The task is to find the biaxial strain in the (001) plane at which SiGeN2O (Cm) has a mean nearest-neighbour distance of 1.748 Å, to within 0.001 Å. The calculations use PBE in GPAW 26.7.0. Only -1.5, 0, +1.5 and +3 % can be chosen as settings for a run.

At 0 %, the starting point, the result is 1.730 Å.

So far the result is too low. We know that stretching a crystal usually moves its atoms apart, and this tells us which side to move to. The next setting is +1.5 %, and it gives 1.738 Å.

A straight line through the last two runs reaches the target at about +3.4 %. The nearest setting available is +3 %, and it gives 1.748 Å.

This matches the target of 1.748 Å within the tolerance, so the search stops after three runs.